# The biaxial strain in the (001) plane at which Cs2SnPbI6 (P4/m) reaches a chosen density

The question was at which biaxial strain in the (001) plane the density of Cs2SnPbI6 (P4/m) comes to 5.04 g/cm³, within 0.01 g/cm³. I answered it by calculations with PBEsol in GPAW. As it stands, we can compute results at -3.6, -2.4, -1.2 and 0 % and at no other settings.

The starting point was -1.2 %, where the result was 4.94 g/cm³. With the result too low, I relied on the fact that stretching a crystal usually lowers its density. That points towards -3.6 %, which gave 5.13 g/cm³.

Drawing a straight line through the last two results, one arrives at about -2.5 %. The closest setting available is -2.4 %, and it gave 5.04 g/cm³. As this is within the tolerance, no further runs were needed. The search took three runs in total.

The runs described above are listed below in the order in which they were made.

```
strain (%),density (g/cm³)
-1.2,4.94
-3.6,5.13
-2.4,5.04
```